We look for the pressure at which the lattice parameter a of Ru (hcp) equals 2.707 Å, allowing a tolerance of 0.001 Å. The answer comes from calculations with PBE in ABINIT. Keep in mind that runs exist only for 0, 2.5, 5 and 10 GPa, so the answer must be one of these settings.

Run one is made at 0 GPa. It gives 2.722 Å. Because pressure usually shortens the lattice parameters, a result that is too high tells us which side to search on. The next run uses 5 GPa and gives 2.707 Å. Since this lies within the tolerance, the search is finished.